Which of 11 crystals that contain strontium has a minimum direct gap of 5.457 eV, within 0.200 eV? The minimum direct gap is calculated with HSE06 in VASP, one candidate at a time. The table lists the volume per atom of each candidate, taken from earlier calculations.

| candidate | structure | volume per atom (Å³) |
|---|---|---|
| SrMg2Sb2 | P-3m1 | 30.28 |
| SrZrO3 | I4/mcm | 13.87 |
| SrZnAsF | P4/nmm | 19.44 |
| Sr3CdO4 | Pm-3m | 16.19 |
| SrZn2P2 | P-3m1 | 20.72 |
| SrAu2SiS4 | I222 | 24.39 |
| SrGeTeO6 | P312 | 13.48 |
| SrO | CsCl type | 15.01 |
| SrCa2AsN | P4/mmm | 23.11 |
| Sr6GeO8 | Fm-3m | 16.76 |
| BaSrTe2 | R-3m | 40.52 |

For crystals that contain strontium, earlier results indicate that the minimum direct gap is mostly smaller where the volume per atom is larger. This serves as a guide.

The calculation for SrMg2Sb2, the first candidate, yields 2.161 eV. Since the value is too low, the search moves to a smaller volume per atom. SrGeTeO6, with 13.48 Å³, gives 5.416 eV. This crystal fulfils the condition. The search ends after two runs.